## Finding the strain along [111] under uniaxial stress at which Ag6Mo (Fm-3m) reaches a target volume per atom

The volume per atom of Ag6Mo (Fm-3m) is to be brought to 19.51 Å³, within 0.01 Å³. The required strain along [111] under uniaxial stress is found by runs with MACE-MPA-0, done in MACE. Calculations can be carried out at -1.5, -1, -0.5 and 0 %, and at no other settings.

The first run is made at 0 %. It gives 19.62 Å³. −0.5 % is chosen next. The reason is that the current value is too high and stretching a crystal usually gives it more volume. The run at −0.5 % gives 19.58 Å³. By a linear estimate, about −1.37 % is needed. This is rounded to −1.5 %. There, 19.51 Å³ is obtained. The result is close enough to 19.51 Å³, and the search is complete.